The target is a transverse speed of sound of 9.175 km/s ± 0.600 km/s for BN (zinc blende). The required share of N replaced by As is found from PBEsol runs in Quantum ESPRESSO. Calculations are available only at 0, 25, 50, 75 and 100 %.

The run at 0 % returns 10.516 km/s. The first run, at an extreme setting, gave a value too high, so only settings on one side remain. 25 % is next and gives 7.393 km/s. Between the adjacent settings 0 % and 25 %, the result crosses the target of 9.175 km/s without either falling within tolerance. 0 % is closest, with 10.516 km/s. Linear interpolation gives about 11 %.